## Selection from elemental crystals on the basis of linear thermal expansion coefficient at 300 K

A crystal with a linear thermal expansion coefficient at 300 K of 23 ×10⁻⁶/K, within 1 ×10⁻⁶/K, was searched for among 10 elemental crystals. To this end, the linear thermal expansion coefficient at 300 K was computed with Quantum ESPRESSO, using LDA, for one candidate at a time. For each candidate, the Debye temperature obtained in earlier calculations is summarized in the table below.

| candidate | structure | elastic Debye temperature (K) |
|---|---|---|
| V | bcc | 284.3 |
| Pb | fcc | 114.1 |
| Mg | hcp | 398.3 |
| Mo | bcc | 476.6 |
| C | diamond | 2254.3 |
| Au | fcc | 150.7 |
| Nb | bcc | 190.3 |
| Ge | P4_2/mnm | 309.2 |
| Ir | fcc | 456.7 |
| Si | diamond | 631.0 |

Candidates were selected with the help of earlier results for elemental crystals, which show that a higher Debye temperature mostly coincides with a smaller linear thermal expansion coefficient at 300 K. For Ir, the first candidate, the linear thermal expansion coefficient at 300 K was calculated as 6 ×10⁻⁶/K. A crystal with a lower Debye temperature was required, since the result was too low. For Pb, with 114.1 K, the calculation yielded 22 ×10⁻⁶/K. With this value, the crystal sought was found, and no further candidates were examined.